This section determines the biaxial strain in the (001) plane at which the in-plane stress of Al4CuRu (P4/nmm) equals -2.787 GPa to within 0.300 GPa, using r2SCAN calculations in the unnamed code. Calculations can be carried out only at -2, -1, +1 and +2 %.

At +2 %, the first calculation yields 3.785 GPa. The current value is too high. It is known that more stretching needs more tensile stress. The search therefore moves to +1 %, which yields 1.885 GPa.

Linear estimation from the last two results places the target near -1.5 %. The closest setting available is -1 %, where the value is -1.610 GPa. From a linear estimate based on the last two runs, the target lies at about -1.7 %. The next run is therefore made at -2 %, the nearest available setting, and gives -2.725 GPa. This value meets the target of -2.787 GPa within the tolerance, and no further run is needed.